Calculations with PBE in CP2K 2026.2 are used to find the share of Hf replaced by Zr at which the volume per atom of Hf3Sn3N8 (R-3m) equals 13.675 Å³ within 0.030 Å³. The available settings are 0, 33.3, 66.7 and 100 %. No other setting can be run.

Starting at 33.3 %, the result is 13.730 Å³. The value is too high. One run gives no direction, so the next run is at 100 %, giving 13.996 Å³. Since the last step went the wrong way, the next run is at 0 %, on the opposite side. It gives 13.597 Å³. No available setting meets the tolerance. The target of 13.675 Å³ falls between the results of the adjacent settings 0 % and 33.3 %, with 33.3 % the closer at 13.730 Å³. By linear interpolation the target would be reached at about 20 %.